### Tuning the ionisation energy of Sb2S3 (single layer) through the biaxial strain in its plane

Using VASP with PBEsol, we search for the biaxial strain in its plane at which the ionisation energy of Sb2S3 (single layer) equals 5.859 eV to within 0.006 eV. The settings open to us are limited to -1, -0.5, 0, +0.5 and +1 %, so only these can be considered.

We start with 0 % and obtain 5.798 eV. The result falls short of the target, and we do not yet know which way to go. So we try −0.5 %, where the value is 5.769 eV.

A straight line through the last two runs reaches the target at about +1.05 %. The nearest setting available is +1 %, which gives 5.855 eV. Since this falls within the tolerance, the search ends after three runs.